### Pressure as a means of setting the band gap of AlAuCl4 (C2/m)

Calculations with LDA in PySCF 2.15.1 are used to locate the pressure at which the band gap of AlAuCl4 (C2/m) reaches 1.31 eV to within 0.01 eV. The crystal structures had been relaxed with PBE+D3(BJ) before these calculations. Runs are limited to 0, 1, 2, 3 and 4 GPa, and no intermediate settings are available.

The first run, at 0 GPa, gives 1.29 eV. At the extreme setting used first, the value was too low. Settings on one side are therefore the only ones left, and 1 GPa was tried next. It gave 1.31 eV. The deviation from the target is now within the tolerance. In all, two runs were made.